Goal: a volume per atom of 14.611 Å³ (within 0.030 Å³) for TiTaSi4 (Amm2), to be reached by adjusting the biaxial strain in the (100) plane. All runs used MACE-MPA-0 in MACE. Runs were possible only at -1.6, -0.8, 0, +0.8 and +1.6 %.

The series began at 0 %, with a result of 14.464 Å³. Since the value was too low and stretching a crystal usually gives it more volume, the setting was moved to +1.6 %. That run gave 14.775 Å³.

Fitting a straight line to the last two runs gave about +0.76 %. The closest setting on hand, +0.8 %, was run next and gave 14.620 Å³. This result was close enough to the target of 14.611 Å³, within the tolerance, and the search was finished.